For TiSi2GeO8 (P3m1), we vary the pressure and calculate the mean nearest-neighbour distance with PBEsol in Quantum ESPRESSO 7.5 until it meets 1.6545 Å, within 0.0040 Å. The search is limited to the settings 0, 5, 10, 15 and 20 GPa.

At 0 GPa, the first calculation yields 1.6659 Å. Because pressure usually brings the atoms closer together, a result that is too high points to 10 GPa as the next setting. That run gives 1.6297 Å. From a linear estimate on the last two points, the target lies at about 3.1 GPa. The run at the nearest setting, 5 GPa, gives 1.6465 Å. Between 0 GPa and 5 GPa there is no further setting, and the target of 1.6545 Å sits between their results. Neither is within the tolerance. The search reports 5 GPa as the closest, at 1.6465 Å, and estimates by a straight line that the target lies near 2.9 GPa.